Calculations with PBE, performed in GPAW, are used to determine the pressure at which the volume per atom of TaRuN2 (P-6) equals 10.91 Å³ to within 0.01 Å³. Calculations are available only at the following settings: 0, 1.5, 3 and 6 GPa.

Starting at 0 GPa, one obtains 11.12 Å³. So far the value is too high. It is known that pressure lowers the volume per atom. The search therefore moves to 3 GPa, and the result is 11.01 Å³. A straight line through the last two results reaches the target at about 5.7 GPa. The nearest available setting, 6 GPa, gives 10.91 Å³. This agrees with the target of 10.91 Å³ within the tolerance, and the search ends after three runs.